We have been determining, by calculation with PBE in Quantum ESPRESSO, which pressure gives GeSiC2 (C2/m) a lattice parameter c of 6.98 Å to within 0.01 Å. The set of settings we were able to run comprises 0, 1.5, 3 and 6 GPa and nothing else.

The first run, at 6 GPa, gave 6.89 Å. Since pressure usually shortens the lattice parameters, and the value found so far was too low, the search shifted to 1.5 GPa, where the result was 6.98 Å. That is close enough to the target of 6.98 Å, and no further runs were needed.